## Solution: a crystal among crystals that contain magnesium with a set band gap

Problem: find a crystal among 15 crystals that contain magnesium with a band gap of 2.31 eV, within 0.20 eV. Method: calculate the band gap with HSE06 in VASP 6.6.1, candidate by candidate. All crystal structures had first been relaxed with r2SCAN, and the calculations start from these.

The mean atomic mass of every candidate is already known and is listed below.

```
candidate     structure  mean atomic mass (u)
SrMg2Bi2          P-3m1                 110.8
Mg2Zn5O7            R3m                  34.8
MgF2             rutile                  20.8
BaMgC4             Cmmm                  34.9
Mg2Zn2SiSnO8       Imm2                  32.4
MgO            wurtzite                  20.2
Mg2GeSnAs3P          P1                  62.0
KYMgH6             P3m1                  17.6
Mg3ZnGe2O8         R-3m                  29.4
MgSe2              R-3m                  60.7
MgCdSe2           P-4m2                  73.7
LaYMgO4            Aem2                  45.2
MgZnTe2             R3m                  86.2
MgNb2S4            Pnnm                  48.3
Mg4AsBrCl4         Amm2                  39.4
```

Among crystals that contain magnesium, a higher mean atomic mass mostly goes with a smaller band gap, according to earlier results. We use this to choose the next candidate.

The search starts with KYMgH6, which gives 2.80 eV. Too high. A higher mean atomic mass should help, so the next candidate is MgF2, with a mean atomic mass of 20.8 u. It gives 9.52 eV. The result for MgF2 moved away from the target, against the rule of thumb, so the mean atomic mass is not all that counts. The search continues. Since the value is too high, we choose SrMg2Bi2, whose mean atomic mass is higher, at 110.8 u. Its result is 1.05 eV. To bring the value up, we pick a crystal whose mean atomic mass is lower: MgZnTe2, at 86.2 u. The result is 2.27 eV. MgZnTe2 meets the target with 2.27 eV, after four runs.